### Choosing a crystal with a set mean nearest-neighbour distance from a group of crystals that contain carbon

The question was which of 11 crystals that contain carbon would reach a mean nearest-neighbour distance of 2.250 Å, to within 0.010 Å. To answer it, the mean nearest-neighbour distance was calculated for one candidate after another with r2SCAN, using the unnamed plane-wave code. For all candidates, the mean atomic mass was already available, as shown in the table.

| candidate | mean atomic mass (u) |
|---|---|
| Nb2MoCN2 (P-6m2) | 53.63 |
| ZrTaC2 (P-6m2) | 74.05 |
| Mo4C3 (Cmmm) | 59.98 |
| SiC11 (Cm) | 13.35 |
| Ge3Sn2C (Imm2) | 77.89 |
| Hf3WC4 (P4/mmm) | 95.92 |
| Si6GeC5 (P31m) | 25.10 |
| TiNb2WC4 (P3m1) | 58.20 |
| ZrTaC2 (C2/m) | 74.05 |
| Sn2Se6C (C222) | 80.36 |
| ZrTi2C3 (I4/mmm) | 37.17 |

Among crystals that contain carbon, a higher mean atomic mass had mostly come with a larger mean nearest-neighbour distance in earlier results, so this trend was followed when picking candidates.

For the first candidate, ZrTi2C3, the mean nearest-neighbour distance was 2.147 Å. Because the result was too low, the search turned to a higher mean atomic mass. Nb2MoCN2, with a mean atomic mass of 53.63 u, gave 2.194 Å. This was too low, so a crystal with a higher mean atomic mass was chosen next: TiNb2WC4, whose mean atomic mass was 58.20 u. It gave 2.069 Å. For TiNb2WC4, the result went the wrong way, against the rule of thumb. The mean atomic mass was therefore not the whole story, and the search continued. Since the result was below the target, I moved to a higher mean atomic mass and took Sn2Se6C (80.36 u). This gave 2.246 Å. The result was within the tolerance, so this crystal was the one looked for.